Which of 11 crystals that contain hafnium has a Young's modulus of 419.59 GPa, within 10.00 GPa? We calculate the Young's modulus candidate by candidate with PET-OMat-S in UPET. The following table gives the formation energy of the candidates, as obtained in earlier calculations.

```
candidate            formation energy (eV/atom)
HfTiAl3C4 (P-6m2)                        −0.481
HfTa3C4 (Pmmm)                           −0.753
Hf2V2SiGe (P4mm)                         −0.668
ZrHfSiGeS2 (P-4m2)                       −1.143
Hf5P2CN2 (Cm)                            −1.226
ZrHf2C2N (C2/m)                          −1.319
ZrHf2CN2 (P-3m1)                         −1.583
ScHfFe4 (F-43m)                          −0.296
HfTaFe4 (P6_3mc)                         −0.248
Y2ZrHf2Ti3 (Fmm2)                         0.159
HfTi2Nb2C2N3 (Imm2)                      −1.168
```

Among crystals that contain hafnium, a higher formation energy has mostly gone together with a lower Young's modulus in earlier results, and the search makes use of this. We begin with HfTi2Nb2C2N3 and find 377.19 GPa. Since the result is too low, we go to a lower formation energy: ZrHf2C2N, at −1.319 eV/atom, gives 414.35 GPa. The calculation for ZrHf2C2N gives 414.35 GPa, which lies within the tolerance. The search ends after two runs.